Searching crystals of space group P3m1 that contain nitrogen for a wanted maximum zone-centre phonon frequency without LO shift

Which of 10 crystals of space group P3m1 that contain nitrogen has a maximum zone-centre phonon frequency without LO shift of 607.3 cm⁻¹, within 20.0 cm⁻¹? We calculate the maximum zone-centre phonon frequency without LO shift for one candidate at a time, with PBE in CP2K 2026.2. Here are the candidates with their known mean atomic mass:

| candidate | mean atomic mass (u) |
|---|---|
| YScInN3 | 48 |
| WMoN2 | 77 |
| B2PN | 17 |
| CdGeSbN | 80 |
| YAl2N3 | 31 |
| GaB2PN2 | 25 |
| Sc2InBN4 | 34 |
| ScInPN | 51 |
| GaIn2Sb2N | 93 |
| YGaN2 | 47 |

Earlier results show a rule for crystals of space group P3m1 that contain nitrogen: if the mean atomic mass is higher, the maximum zone-centre phonon frequency without LO shift is mostly lower. The choice follows this rule. We start with WMoN2. Its maximum zone-centre phonon frequency without LO shift comes out as 717.4 cm⁻¹. This lies above the target. A crystal with a higher mean atomic mass comes next, namely GaIn2Sb2N (93 u), and the result is 473.1 cm⁻¹. From the last two results, a linear estimate gives a mean atomic mass of about 84 u. We take CdGeSbN, the nearest remaining crystal at 80 u, and get 593.8 cm⁻¹. That matches 607.3 cm⁻¹ closely enough, and we have found our crystal.